Here is the question. Which of these 16 crystals that contain oxygen has a band gap of 3.2 eV, within 0.1 eV? We calculate the band gap one candidate at a time, with PBE in ABINIT. First, the known values. Earlier calculations give each candidate's formation energy, as listed here.

```json
[
  {"candidate": "In2Pb2O5 (Ima2)", "formation energy (eV/atom)": -1.20},
  {"candidate": "RbLi6BiO6 (R-3m)", "formation energy (eV/atom)": -1.66},
  {"candidate": "ZrHf3O8 (C2/m)", "formation energy (eV/atom)": -3.44},
  {"candidate": "LuAl2GaO6 (R3)", "formation energy (eV/atom)": -2.75},
  {"candidate": "ScGaCu2O4 (P-3m1)", "formation energy (eV/atom)": -1.80},
  {"candidate": "RbAlO2 (Pna2_1)", "formation energy (eV/atom)": -2.51},
  {"candidate": "Ba2SrZr3O9 (P-3m1)", "formation energy (eV/atom)": -3.24},
  {"candidate": "HfGeO4 (Pnc2)", "formation energy (eV/atom)": -2.47},
  {"candidate": "ZrO2 (P4_2/nmc)", "formation energy (eV/atom)": -3.35},
  {"candidate": "SiGe2Sn3O12 (P2)", "formation energy (eV/atom)": -1.61},
  {"candidate": "Na2ZrMoO6 (R3)", "formation energy (eV/atom)": -2.36},
  {"candidate": "Li8Ge2SO7 (Pm)", "formation energy (eV/atom)": -1.82},
  {"candidate": "Zr2HfTiO8 (I-42m)", "formation energy (eV/atom)": -3.29},
  {"candidate": "Re2MoO9 (Cmmm)", "formation energy (eV/atom)": -1.69},
  {"candidate": "AlInCu2O4 (P2/m)", "formation energy (eV/atom)": -1.49},
  {"candidate": "YAl2GaO6 (R32)", "formation energy (eV/atom)": -2.65}
]
```

Earlier results for crystals that contain oxygen show a trend. Those with a higher formation energy mostly have a smaller band gap. We use this to guide the choice.

The search begins with RbLi6BiO6. Its band gap is 1.4 eV.

We fell short. So we pick LuAl2GaO6, which has a lower formation energy of -2.75 eV/atom. The result is 3.7 eV.

Draw a straight line through the last two results. It puts the target at a formation energy of about -2.51 eV/atom. Of the crystals left, RbAlO2 comes nearest, at -2.51 eV/atom. It gives 3.8 eV.

The rule of thumb fails for RbAlO2. Its result is further from the target. The formation energy is only part of the picture. To bring the value down, a higher formation energy was needed. Na2ZrMoO6, with a formation energy of -2.36 eV/atom, came next and gave 2.1 eV.

A linear estimate from the last two points says the formation energy should be about -2.46 eV/atom. The closest remaining candidate is HfGeO4, with -2.47 eV/atom. Its result is 3.2 eV.

This meets 3.2 eV within the tolerance. So the search has found its crystal.